The aim is to find, among 11 crystals that contain tantalum, a crystal whose formation energy is -2.48 eV/atom within 0.10 eV/atom. We calculate one candidate after another, using r2SCAN in VASP.

From earlier calculations, the mean nearest-neighbour distance of each candidate is already known, and the table below lists these values.

```
candidate  structure  mean nearest-neighbour distance (Å)
ZrTa4C5         R-3m                               2.2433
TaSi2         P6_222                               2.5669
Ta2Cu3        I4/mmm                               2.6437
Ta2AsPO10         C2                               1.6970
TaNbN           P31m                               2.1525
TaW2MoN4        Amm2                               2.1844
TaVSi2          R-3m                               2.4717
TaNbAg2O6         C2                               1.9902
TaW2B6          R-3m                               1.9466
YTaO4          P-4m2                               2.0984
TaAlRu2      Heusler                               2.6640
```

Among crystals that contain tantalum, a larger mean nearest-neighbour distance has mostly gone together with a higher formation energy in earlier results. This helps us decide which candidate to try.

We start with TaW2B6, which gives -0.26 eV/atom. Too high, so we move to a smaller mean nearest-neighbour distance and try Ta2AsPO10 (1.6970 Å). Its result is -2.53 eV/atom. This is the crystal we were looking for, and the search ends here.